We have 13 films with (001) faces that contain platinum and want the one whose surface energy is 1.04 J/m², within 0.06 J/m². Each candidate gets its own EAM calculation in LAMMPS 22 Jul 2025, one after another. The earlier calculations give us the mean nearest-neighbour distance of every candidate, as the table shows:

\begin{tabular}{lrrr}
\hline
candidate & crystal structure & film & mean nearest-neighbour distance (Å) \\
\hline
Pd3Pt2(001) & Immm & 7.0 Å & 2.667 \\
CoNiPt(001) & P2/m & 12.8 Å & 2.512 \\
Pt(001) & fcc & 11.8 Å & 2.709 \\
Au8Pt(001) & I4/mmm & 4.1 Å & 2.688 \\
AuPt3(001) & C2/c & 9.1 Å & 2.756 \\
Pt2Mo(001) & Immm & 12.4 Å & 2.684 \\
Pd2Pt3(001) & C2/m & 13.1 Å & 2.714 \\
Ag2Pt3(001) & C2/m & 4.5 Å & 2.699 \\
Fe2CoPt(001) & Cmcm & 4.1 Å & 2.470 \\
Pd2Pt(001) & I4/mmm & 5.9 Å & 2.733 \\
Co3Ni2Pt(001) & I4\_1/amd & 10.5 Å & 2.514 \\
Ni3CuPt2(001) & P2/m & 18.7 Å & 2.519 \\
Al2Cu2Pt(001) & C2/m & 17.8 Å & 2.601 \\
\hline
\end{tabular}

For films with (001) faces that contain platinum, earlier results show that the mean nearest-neighbour distance and the surface energy mostly move in opposite directions, with a larger mean nearest-neighbour distance going along with a lower surface energy, and that guides the search.

The first calculation is for Co3Ni2Pt(001), and the result is 2.04 J/m².

The value lies above the target. A crystal with a larger mean nearest-neighbour distance should help, so Pd2Pt3(001) (2.714 Å) is next, giving 2.03 J/m².

We're above the target, so we pick AuPt3(001), whose mean nearest-neighbour distance of 2.756 Å is larger. That gives 1.07 J/m².

This is the one we wanted, and the search ends after three runs.